Which of the crystals that contain sodium has the wanted formation energy

Among 15 crystals that contain sodium, one is sought whose formation energy lies within 0.07 eV/atom of -0.49 eV/atom. Candidates are calculated one after the other, using PBEsol in GPAW 26.7.0.

Earlier calculations provide these values of the volume per atom:

```
candidate      structure  volume per atom (Å³)
NaTaP2              R-3m                18.643
Na2CuAuO4           Amm2                14.182
NaLaMg4P4           P2/m                21.885
NaZnAs      half-Heusler                20.232
KNaTa2O6          P4/mmm                12.522
Na6ZnSn2            C2/m                27.559
Na2Zn2SeC           P4mm                17.237
NaBi              P4/mmm                27.799
Na2ZnGeO4           Pmm2                10.512
NaMgCuTe2          P-4m2                27.144
Na6SiS             P-6m2                24.962
NaLi2As          Heusler                16.402
Na2NbBiO6          Fm-3m                13.030
NaInS2             I-42d                26.051
K2Na3CuSb2           R3m                29.041
```

Among crystals that contain sodium, those with a larger volume per atom mostly have a higher formation energy. The search uses this as a guide. The first run is for Na2ZnGeO4. Its formation energy is -1.54 eV/atom. Too low. NaZnAs is chosen next for its larger volume per atom of 20.232 Å³. The result is -0.24 eV/atom. By a straight line through the last two results, the target lies at a volume per atom of about 18.363 Å³. Among those not yet calculated, NaTaP2 is closest, with 18.643 Å³. Its result is -0.52 eV/atom. This crystal is the match. The search took three runs.